It is to be determined at which biaxial strain in the (0001) plane a maximum zone-centre phonon frequency without LO shift of 306.39 cm⁻¹ ± 1.00 cm⁻¹ is obtained for ZrHfSeS3 (P3m1). PBE+D3(BJ) calculations are run in VASP 6.6.1 for this. Only the settings 0, +1.2, +2.4 and +3.6 % can be used for the runs.

A first run at 0 % gives 331.26 cm⁻¹. Too high a value was returned by the first run, made at an extreme setting. This left settings on a single side, of which +1.2 % was taken next. It gave 322.84 cm⁻¹. From a straight line through the last two results, the target is expected near +3.5 %. The run is made at +3.6 % and gives 306.53 cm⁻¹. The target of 306.39 cm⁻¹ is reached within the tolerance. No further settings were tried.